**Search over strain along [010] under uniaxial stress for a target volume per atom in GaSBr (Pmmn)**

At which strain along [010] under uniaxial stress does the volume per atom of GaSBr (Pmmn) come to 23.448 Å³, within 0.005 Å³? The question was answered with SevenNet-0+D3(BJ) calculations carried out in SevenNet 0.13.0. Runs are available at -3.6, -2.4, -1.2 and 0 % and at no other settings, which means the setting in question can only be one of these.

The first run, at −3.6 %, gives 23.368 Å³. It is known that stretching a crystal usually gives it more volume. With the current value too low, this pointed the search toward −1.2 %, and the run there gave 23.447 Å³. This lies within the tolerance, so the search ends here after two runs.